### Minimum direct gap of ZnCd2HgS4 (P3m1) as a function of strain along [11-20] under uniaxial stress

At which strain along [11-20] under uniaxial stress does the minimum direct gap of ZnCd2HgS4 (P3m1) reach 0.527 eV, within 0.007 eV? Calculations with PBEsol in GPAW 26.7.0 answer this question. At present, runs can be set up at -3, -2, -1 and 0 % only.

The first run, at 0 %, gives 0.613 eV. Because the opening run already used the outermost setting and came out too high, the search could move in one direction only. The next run used -2 %, with the result 0.548 eV.

Drawing a straight line through the last two results puts the target near -2.6 %, so the next run is at -3 %. It gives 0.511 eV. Although 0.527 eV lies between the results for -3 % and -2 %, two neighbouring settings, neither is within the tolerance, and the search stops without a match. The nearer is -3 %, giving 0.511 eV. Linear interpolation between them reaches the target at about -2.6 %.